### Change in volume per atom of point defects in crystals that contain tantalum: selection of a candidate

The aim is to find which of 12 point defects in crystals that contain tantalum has a change in volume per atom of 1.805 %, within 0.100 %. The change in volume per atom is calculated for one candidate at a time with rVV10 in the unnamed code.

For each candidate, the distance to the site's neighbours is already known from earlier calculations and is shown in the table.

```json
[
  {"candidate": "TaNbPdSe6", "crystal structure": "Cm", "defect": "P-doped, cell of 45 atoms", "mean distance to neighbours (Å)": 2.54},
  {"candidate": "Ta2Sn3Se10", "crystal structure": "C2/m", "defect": "In-doped, cell of 30 atoms", "mean distance to neighbours (Å)": 2.81},
  {"candidate": "Hf2TaSnS8", "crystal structure": "P3m1", "defect": "Ti-doped, cell of 48 atoms", "mean distance to neighbours (Å)": 2.48},
  {"candidate": "Ta2W2TeS7", "crystal structure": "P3m1", "defect": "Nb-doped, cell of 48 atoms", "mean distance to neighbours (Å)": 2.63},
  {"candidate": "TaS2", "crystal structure": "R-3m", "defect": "Sb-doped, cell of 24 atoms", "mean distance to neighbours (Å)": 2.62},
  {"candidate": "TaPt3Se4S4", "crystal structure": "P3m1", "defect": "Br-doped, cell of 36 atoms", "mean distance to neighbours (Å)": 2.90},
  {"candidate": "TaSe2", "crystal structure": "R3m", "defect": "S-doped, cell of 24 atoms", "mean distance to neighbours (Å)": 2.47},
  {"candidate": "TaW3Te4Se4", "crystal structure": "P3m1", "defect": "Sb-doped, cell of 36 atoms", "mean distance to neighbours (Å)": 2.80},
  {"candidate": "Hf2TiTaSe8", "crystal structure": "C2/m", "defect": "Sb-doped, cell of 36 atoms", "mean distance to neighbours (Å)": 2.86},
  {"candidate": "TaMo4Se10", "crystal structure": "P1", "defect": "W-doped, cell of 30 atoms", "mean distance to neighbours (Å)": 2.57},
  {"candidate": "Hf4TaTe4S6", "crystal structure": "P-3m1", "defect": "Cl-doped, cell of 60 atoms", "mean distance to neighbours (Å)": 2.68},
  {"candidate": "TaWSe3S", "crystal structure": "P3m1", "defect": "Fe-doped, cell of 24 atoms", "mean distance to neighbours (Å)": 2.47}
]
```

Among point defects in crystals that contain tantalum, a larger distance to the site's neighbours has mostly gone together with a larger change in volume per atom in earlier results, and the choice was made accordingly.

Starting with Sb-doped TaS2, the calculated change in volume per atom is 4.054 %. The value is above the target, and Fe-doped TaWSe3S, with a smaller distance to the site's neighbours of 2.47 Å, is tried next. It gives -0.609 %. A straight line through the last two results puts the target at a distance to the site's neighbours of about 2.55 Å. Of the candidates left, P-doped TaNbPdSe6 comes nearest, with 2.54 Å, and it gives -0.141 %. The value is below the target, and W-doped TaMo4Se10, with a larger distance to the site's neighbours of 2.57 Å, is tried next. It gives -0.050 %. Based on the results and the rule used to guide the search, the crystal sought should have a distance to the site's neighbours between 2.57 Å and 2.62 Å. None of the remaining candidates falls within these limits, so the search was stopped. The nearest value came from W-doped TaMo4Se10 (-0.050 %).